Finding the strain along [010] under uniaxial stress at which Ba2TaBiO6 (C2/m) reaches a chosen minimum direct gap

Calculations with GLLB-SC in GPAW 26.7.0 are used to find out which strain along [010] under uniaxial stress brings the minimum direct gap of Ba2TaBiO6 (C2/m) to 4.12 eV, to within 0.02 eV. A separate method, HSE06, was used to relax the crystal structures before these calculations were made. Calculations can only be carried out at the following settings: -4.5, -3, -1.5 and 0 %.

At 0 %, the first calculation gives 4.36 eV. Since the first result was too high and it came from the setting at the very end of the range, the search had to move in the only direction left. This led to -1.5 %, which gave 4.24 eV. The last two results suggest, using a straight line, that the target lies at about -3.0 %. The run at -3 %, the nearest available setting, gives 4.12 eV. This result is close enough to the target of 4.12 eV, and the search stops after three runs.